Calculations with PBE in ABINIT 10.8.3 were used to find the biaxial strain in the (001) plane at which LiPN2 (I-42d) has a mean nearest-neighbour distance of 1.758 Å, within 0.001 Å. Only the settings -1.5, -1, -0.5 and 0 % can be computed.

At 0 %, the first calculation gave 1.765 Å. So far the result is too high. It is known that stretching a crystal usually moves its atoms apart. The search therefore moves to -1 %. There the value is 1.759 Å. This meets the tolerance. In total, the search required two runs.